### Tuning the density of states near the Fermi level of NbV (Cmmm) by biaxial strain in the (010) plane

We want to find the biaxial strain in the (010) plane at which the density of states near the Fermi level of NbV (Cmmm) reaches 1.48 states/eV per atom, within 0.01 states/eV per atom. To answer this, we run calculations with PBE in CP2K. Our runs are limited to the settings -2.4, -1.2, 0, +1.2 and +2.4 %.

At 0 %, our first run yields 1.59 states/eV per atom.
Because the result is too high and one run gives no direction, we add a run at +1.2 %, which yields 1.69 states/eV per atom.
We fit a straight line to the last two runs and find the target at roughly −1.3 %. Running at −1.2 %, the nearest available setting, gives 1.52 states/eV per atom.
The last change helps but falls short, so the next run goes further, to −2.4 %. It yields 1.45 states/eV per atom.
The target of 1.48 states/eV per atom lies between the results for −2.4 % and −1.2 %, two neighbouring settings, but neither result falls within the tolerance. The closest is −2.4 %, with 1.45 states/eV per atom. A straight line between the two results reaches the target at about −1.9 %.